**Finding the right biaxial strain in the (0001) plane for a target density of Si3Ge3N8 (R3)**

The question here: at what biaxial strain in the (0001) plane does the density of Si3Ge3N8 (R3) reach 4.898 g/cm³, within 0.010 g/cm³? We answer it with PET-MAD-S 1.6+D3(BJ) calculations in UPET. Keep in mind that the runs are limited to -1.5, -0.75, 0, +0.75 and +1.5 %.

Starting at 0 %, we obtain 4.781 g/cm³. We are too low at the moment. Recall that stretching a crystal usually lowers its density. Following that, we try -0.75 % next, which gives 4.837 g/cm³.

A linear estimate from the last two points puts the target near -1.57 %, so we run at -1.5 %, the closest setting, and get 4.892 g/cm³. That meets the target, so we stop after three runs.